A crystal with an elastic constant C11 of 321.74 GPa within 7.00 GPa is sought among 13 crystals that contain phosphorus. The calculations, performed one candidate at a time, employ SevenNet-l3i5 in SevenNet 0.13.0. Previously calculated values of the mean nearest-neighbour distance are available for all candidates and are reported in the table that follows.

| candidate | mean nearest-neighbour distance (Å) |
|---|---|
| Ti4PC (I-4m2) | 2.160 |
| Al4Sb2AsP (R3m) | 2.526 |
| Al2Ga3As4P (R3m) | 2.447 |
| B4P3N (P-43m) | 1.766 |
| Al8SbAs3P4 (R3m) | 2.420 |
| AlB2SbP2 (P3m1) | 2.116 |
| Al6As5P (P3m1) | 2.451 |
| In2SbP (P-4m2) | 2.689 |
| AlBP2 (R3m) | 2.057 |
| AlGaSbP (R3m) | 2.465 |
| Al5As3P2 (R3m) | 2.415 |
| B4P3N (P6_3mc) | 1.757 |
| In4AsP3 (P3m1) | 2.596 |

As earlier results for crystals that contain phosphorus show, candidates whose mean nearest-neighbour distance is larger usually have an elastic constant C11 that is lower. The search is steered by this trend. The first candidate is AlB2SbP2, with a calculated elastic constant C11 of 148.64 GPa. This result is too low, so a crystal with a smaller mean nearest-neighbour distance is chosen next: B4P3N (P6_3mc), with a mean nearest-neighbour distance of 1.757 Å. It gives 324.76 GPa. Accordingly, this is the crystal in question, and the search ends here.